Problem: find the biaxial strain in the (001) plane for which the band gap of Be3CdO4 (Pm) equals 1.78 eV within a tolerance of 0.01 eV. Calculations use vdW-DF-cx in SIESTA 5.4.2. These calculations start from structures relaxed with PBEsol. Consider only -1.5, 0, +1.5 and +3 %, since runs at any other setting are not possible here.

We begin at 0 % and obtain 1.69 eV. The first value lies below the target. A second run at −1.5 % is needed to find the direction, and it yields 1.59 eV.

The line through the two most recent results meets the target at roughly +1.4 %. Rounded to an available setting, this is +1.5 %, giving 1.78 eV. The tolerance is satisfied, and the search is complete.